Finding the biaxial strain in the (100) plane that gives Mg2ZnO3 (I4/mmm) a chosen maximum zone-centre phonon frequency without LO shift

Which biaxial strain in the (100) plane gives Mg2ZnO3 (I4/mmm) a maximum zone-centre phonon frequency without LO shift of 545.4 cm⁻¹, to within 1.0 cm⁻¹? PBEsol runs in VASP 6.6.1 settle this. Only the settings -1, -0.5, 0, +0.5 and +1 % are available for runs.

A first run at 0 % yields 557.6 cm⁻¹. The value is above the target, but one run cannot show the direction. At -0.5 % the result is 563.8 cm⁻¹. A straight line through the last two runs reaches the target at about +0.98 %. The nearest available setting is +1 %, which gives 545.9 cm⁻¹. The target 545.4 cm⁻¹ is met within the tolerance, and the search ends.